The aim is to identify which of 8 crystals of space group C222 has an estimated Vickers hardness of 5.2 GPa, within 0.1 GPa. The estimated Vickers hardness is calculated for one candidate at a time with PET-OMAD-S in UPET 0.3.1.

The table below lists the bulk modulus of the candidates, as determined in earlier calculations.

```
candidate	bulk modulus (GPa)
AlGa2In3P6	72
AlGa2In3Sb6	43
Ga6SbAsP4	71
Al6SbAsP4	73
In6SbAsP4	57
Si10SnC	94
AlGa2In3As6	59
Al4GaInP6	79
```

In earlier results for crystals of space group C222, the bulk modulus and the estimated Vickers hardness mostly rise together: a higher bulk modulus goes with a higher estimated Vickers hardness. This trend is used in selecting the next candidate. AlGa2In3As6 was calculated first and yielded 4.4 GPa. As the last result is too low, AlGa2In3P6, with a higher bulk modulus (72 GPa), was calculated next and gave 5.2 GPa. This is within the tolerance of the target, so this crystal is the one sought, and the search was ended after two runs.